Selecting among crystals of space group R3m that contain oxygen by minimum direct gap

Among 9 crystals of space group R3m that contain oxygen, one with a minimum direct gap of 4.1 eV, within 0.1 eV, is sought. Calculations use PBE in FLEUR MaX-R8.1, one candidate per run. The calculations used structures previously relaxed with PBEsol.

The table gives the known mean atomic mass of every candidate.

| candidate | mean atomic mass (u) |
|---|---|
| SrTiO3 | 36.7 |
| LiSbSO | 44.2 |
| MgTiO3 | 24.0 |
| LiSbSeO | 55.9 |
| GaInCdO4 | 51.6 |
| CaTiO3 | 27.2 |
| AlGaO3 | 28.9 |
| ScAlMgO4 | 22.9 |
| PbTiO3 | 60.6 |

Among crystals of space group R3m that contain oxygen, a higher mean atomic mass has mostly gone with a smaller minimum direct gap in earlier results. The search uses this to choose candidates. Starting with ScAlMgO4, the calculated minimum direct gap is 4.4 eV. CaTiO3 follows, chosen for its higher mean atomic mass of 27.2 u. Result: 3.0 eV. A straight line through the last two results puts the target at a mean atomic mass of about 23.8 u. Closest among those left is MgTiO3 (24.0 u), which gives 3.3 eV. The search rule, applied to the data collected, narrows the required mean atomic mass to between 22.9 u and 24.0 u. None of the candidates still untested lies inside these limits. ScAlMgO4 came closest, with 4.4 eV. The search is therefore stopped without a crystal that meets the target of 4.1 eV.